My question here is which of 8 crystals of space group I-42m that contain selenium reaches a minimum direct gap of 0.98 eV, with a tolerance of 0.03 eV. I answered it by calculating candidates one after another with PBEsol in VASP 6.6.1.

The following table summarises the formation energy of each candidate, taken from calculations carried out earlier.

| candidate | formation energy (eV/atom) |
|---|---|
| NaInCd2Se4 | −0.6520 |
| Zn2GaAgSe4 | −0.5329 |
| MgZn3Se4 | −0.7935 |
| CaCu2GeSe4 | −0.6025 |
| Mg2GaCuSe4 | −0.8102 |
| MgIn2Se4 | −0.7062 |
| CdCu2SiSe4 | −0.3654 |
| Rb2GaInSe4 | −0.8977 |

To choose among the candidates, I rely on a trend seen in earlier results for crystals of space group I-42m that contain selenium: where the formation energy is higher, the minimum direct gap is mostly smaller. For Rb2GaInSe4, the first candidate, I obtain 1.91 eV. Too high. The next choice is therefore CaCu2GeSe4, with a higher formation energy of −0.6025 eV/atom. Its result is 0.67 eV. From the last two results, a linear estimate gives a formation energy of about −0.6763 eV/atom for the target. The candidate left with the closest formation energy is NaInCd2Se4 (−0.6520 eV/atom), and it gives 0.90 eV. The straight line through the previous two points meets the target at a formation energy near −0.6692 eV/atom. I chose MgIn2Se4, at −0.7062 eV/atom, as the nearest remaining candidate and found 0.96 eV. This crystal is the one sought, and four runs were enough to find it.